This search covered 8 crystals that contain platinum and sought a maximum lasting d-shell moment of 0.971 μB, within 0.100 μB. Each candidate was calculated individually with PBEsol+DMFT using w2dynamics 1.1.5 on the bands of Quantum ESPRESSO 7.5. All calculations used structures previously relaxed with PBEsol. The calculations assume a paramagnet at 600 K. The maximum instantaneous d-shell moment of each candidate, known from earlier calculations, is listed below.

```
candidate   structure  max. instantaneous moment of a d shell (μB)
Co2NiPt        P4/mmm                                        1.749
CrPt5            Cmmm                                        3.480
CoNi2Pt12        I4/m                                        1.883
PdPtSe4        P2_1/c                                        0.872
MnPt5            Cmmm                                        4.016
Ba2NiPtSe6      P-3m1                                        1.089
Co3Ni4Pt         P2/m                                        1.713
CoPtMo2        I4/mmm                                        1.756
```

For crystals that contain platinum, earlier results indicated that the maximum lasting d-shell moment was mostly larger when the maximum instantaneous d-shell moment was larger. The choice of candidates followed this trend.

The calculation for PdPtSe4, the first candidate, yielded 0.062 μB. The result fell short of the target, so a candidate with a larger maximum instantaneous d-shell moment was calculated next. For Co3Ni4Pt, with 1.713 μB, the result was 1.118 μB. The value lay above the target, and the search moved to a smaller maximum instantaneous d-shell moment. The candidate Ba2NiPtSe6, with a maximum instantaneous d-shell moment of 1.089 μB, gave 0.119 μB. The interval from 1.089 μB to 1.713 μB in maximum instantaneous d-shell moment was indicated by the results and the search rule as the location of the wanted crystal. No untried candidate lay within it, so the search was closed. The closest computed value was that of Co3Ni4Pt, 1.118 μB.